Which of 10 films with (100) faces that contain oxygen has an ionisation energy of 8.5 eV, within 0.2 eV? We calculate the ionisation energy one candidate at a time with HSE06 in the unnamed code. Before the calculations, the structures were relaxed with PBEsol.

Here is the band gap of each candidate, taken from earlier calculations.

```
candidate       crystal structure                     film  band gap (eV)
SrCaTi2O6(100)              I-42m                    8.1 Å           4.04
Li2ScInO4(100)              I-4m2                   10.6 Å           3.97
Y2O3(100)                    C2/m                   18.2 Å           4.82
GaCuO2(100)                Pna2_1                   13.3 Å           1.03
MgTaNbO6(100)             P-42_1m                    9.5 Å           4.39
Sr2SeO3(100)                    –  10 Å, Se at the surface           2.66
BaCaCu2O3(100)                  –  13 Å, Ca at the surface           3.05
SiO2(100)                P4_12_12                    5.0 Å           7.61
Na3VO4(100)                 I-42m                   12.5 Å           3.87
Li2VAlO4(100)                Pmmn                   10.1 Å           2.99
```

Among films with (100) faces that contain oxygen, band gap and ionisation energy mostly rise together: a larger band gap tends to mean a higher ionisation energy. This guides our choice. We calculate MgTaNbO6(100) first and get 9.1 eV. The value is above the target. We move to a smaller band gap and try Na3VO4(100) (3.87 eV), which gives 6.5 eV. From the last two results, a straight line gives about 4.27 eV for the band gap. We take SrCaTi2O6(100) (4.04 eV) and get 7.2 eV. No crystal was found. The wanted band gap should fall between 4.04 eV and 4.39 eV, going by the results and the rule behind the search. None of the remaining candidates falls there. MgTaNbO6(100) came closest, with 9.1 eV. The target was 8.5 eV.